Finding the pressure that gives SiGeO4 (Cmmm) the right lattice parameter b

Calculations with rigid-ion Morse in LAMMPS are used to track down the pressure at which the lattice parameter b of SiGeO4 (Cmmm) comes to 6.167 Å, allowing a margin of 0.002 Å. Runs are available at 0, 1.5, 3 and 6 GPa and at no other settings.

At 0 GPa, the opening run comes out at 6.190 Å.

So far the result is too high. Physics offers a guide here: pressure usually shortens the lattice parameters. Following that hint, the next run uses 3 GPa and yields 6.167 Å. With that, the target of 6.167 Å is met within the tolerance, and two runs turned out to be enough.